**Longitudinal speed of sound of VW2Si6 (C2/m) as a function of share of Si replaced by Ge**

This search uses MACE-MPA-0 in MACE 0.3.16 to find out at which share of Si replaced by Ge the longitudinal speed of sound of VW2Si6 (C2/m) comes to 6.832 km/s, within 0.070 km/s. The available settings are limited to 33.3, 50, 83.3 and 100 %.

The search opens with a run at 50 %. The result is 6.235 km/s. Since the result is below the target and one run cannot show the way, the next run is at 33.3 %. It comes out at 6.812 km/s. Close enough to 6.832 km/s, so no further runs are needed.